The search covers 13 crystals that contain ruthenium. The target is a net spin moment per atom of 0.831 μB with a tolerance of 0.040 μB, and each candidate is calculated singly with PBE in VASP 6.6.1.

Earlier calculations give the mean nearest-neighbour distance of each candidate. The values are listed below.

```
candidate   structure  mean nearest-neighbour distance (Å)
FeCo2Ni2Ru         Pm                                 2.51
Co8RhRu          P3m1                                 2.49
FeRu             R-3m                                 2.61
HfRuPb2O6      P4/mmm                                 2.18
AgPtRu4        P4/mmm                                 2.56
CoRuSn2          P2_1                                 2.64
RuSnPb2O6        I4/m                                 2.14
Na4IrRuO6          C2                                 2.13
MnCo2RuGe2      P-3m1                                 2.47
Ti2FeRuO6          R3                                 1.96
BaRu2PbO6        Imm2                                 2.14
Ti2IrRuO8        Cmm2                                 1.95
RbLaRu2O6      P4/mmm                                 2.13
```

The choice among candidates rests on a trend seen earlier for crystals that contain ruthenium. There, a larger net spin moment per atom mostly accompanies a larger mean nearest-neighbour distance.

The calculation begins with Co8RhRu and yields 1.289 μB. Since the result is too high, a candidate with a smaller mean nearest-neighbour distance is chosen. HfRuPb2O6 has a mean nearest-neighbour distance of 2.18 Å and gives 0.178 μB. The value falls short of the target, so the search moves to a larger mean nearest-neighbour distance. The next candidate, MnCo2RuGe2, has 2.47 Å. It yields 0.846 μB. This crystal meets the target of 0.831 μB within the tolerance. Three runs were needed in total.